**Finding the biaxial strain in its plane that gives MnCdCl4 (single layer) a chosen film height**

The question: at which biaxial strain in its plane does the film height of MnCdCl4 (single layer) reach 2.75 Å, within 0.01 Å? Calculations with PW91 in SIESTA answer it. Runs are available only at 0, +1.2, +2.4 and +3.6 %.

We begin at 0 %. The result is 2.89 Å. The search starts at the edge of the range of settings. That first value is already too high. So every remaining candidate lies on one side. Next comes +1.2 %. The result is 2.84 Å.

A straight line through the last two runs reaches the target at about +3.4 %. The nearest available setting is +3.6 %. It gives 2.75 Å. This falls within the tolerance. No further runs are needed.